### Search over biaxial strain in the (100) plane for a target volume per atom in SnSe (Pnma)

At which biaxial strain in the (100) plane does the volume per atom of SnSe (Pnma) come to 27.32 Å³, within 0.10 Å³? We answer this with rev-vdW-DF2 runs in VASP 6.6.1. The setup allows runs at -2.4, -1.2, 0, +1.2 and +2.4 % and at no other settings.

We start at +1.2 % and get 27.87 Å³.

The current value is too high. Because stretching a crystal usually gives it more volume, the search continues with −1.2 % and gets 26.86 Å³.

A straight line through the last two runs reaches the target at about −0.1 %. The nearest available setting is 0 %, and it gives 27.38 Å³.

The value is close enough to 27.32 Å³, so the search closes after three runs.

All runs so far appear here in order:

| strain (%) | volume per atom (Å³) |
|---|---|
| 1.2 | 27.87 |
| −1.2 | 26.86 |
| 0 | 27.38 |